# The transverse speed of sound of AlF3 (ReO3 type) as a function of share of Al replaced by In

My aim in this section is to find the share of Al replaced by In at which AlF3 (ReO3 type) attains a transverse speed of sound of 3.38 km/s, to within 0.10 km/s. The calculations were done with PBEsol, using VASP. The available data are limited to the settings 0, 33.3, 66.7 and 100 %.

A first calculation at 33.3 % yields 3.99 km/s. Being above the target, this result calls for a second run to establish the direction. At 100 % I obtain 2.98 km/s. A straight line through the last two runs reaches the target at about 74 %. The nearest available setting is 66.7 %, and there I obtain 3.36 km/s. The result falls within the tolerance, and three runs were enough to reach it.